Search among crystals that contain sodium for a target effective hole mass

Target: effective hole mass of 0.92 mₑ (tolerance 0.10 mₑ). Candidates: 10 crystals that contain sodium. Method: PBE, GPAW 26.7.0, one candidate per run. Structure relaxation was carried out with PBEsol prior to the calculations reported here.

The table lists the band gap of every candidate, taken from earlier calculations.

| candidate | structure | band gap (eV) |
|---|---|---|
| NaScTi2O6 | P4/mmm | 1.49 |
| NaS | P6_3/mmc | 1.30 |
| Na2NbSbO6 | R-3 | 2.72 |
| NaLi3H8N4 | C2 | 2.74 |
| NaBiTe2 | R3m | 0.89 |
| NaBiSe2 | R3m | 1.30 |
| CsNaPb2I6 | P4/mmm | 1.23 |
| Na2SO4 | Cmcm | 5.22 |
| Na2TaNbO6 | P4/m | 1.99 |
| NaNbSe2 | P6_3/mmc | 0.52 |

Earlier results for crystals that contain sodium show that those with a larger band gap mostly have a larger effective hole mass. This guides the choice of candidates.

Candidate 1: NaNbSe2, result 0.77 mₑ.

This is too low, so a crystal with a larger band gap is next: NaBiTe2, with 0.89 eV. It gives 0.29 mₑ.

The result for NaBiTe2 moved away from the target, contrary to the rule of thumb. Band gap is therefore not the only factor. Since the value is below the target, NaScTi2O6 is chosen for its larger band gap (1.49 eV). Result: 1.17 mₑ.

Too high. Next candidate with a smaller band gap: CsNaPb2I6 (1.23 eV), result 0.12 mₑ.

Too low. Next candidate with a larger band gap: NaS (1.30 eV), result 0.94 mₑ.

The crystal sought has been found, after five runs.